## Finding the biaxial strain in the (0001) plane that gives GaSe (R3m) the wanted maximum zone-centre phonon frequency without LO shift

The goal is a maximum zone-centre phonon frequency without LO shift of 301.0 cm⁻¹ for GaSe (R3m), within 0.5 cm⁻¹. We vary the biaxial strain in the (0001) plane and calculate each setting with PET-MAD-S 1.6+D3(BJ) in UPET. We pick the answer from 0, +1, +2 and +3 %, because those are the only settings we can run.

At 0 %, the first calculation yields 304.9 cm⁻¹.

Our first run sits at an extreme setting, and its value comes out too high. Only settings on one side remain, so we try +1 % next, which gives 301.0 cm⁻¹.

That is close enough to the target of 301.0 cm⁻¹, and the search ends.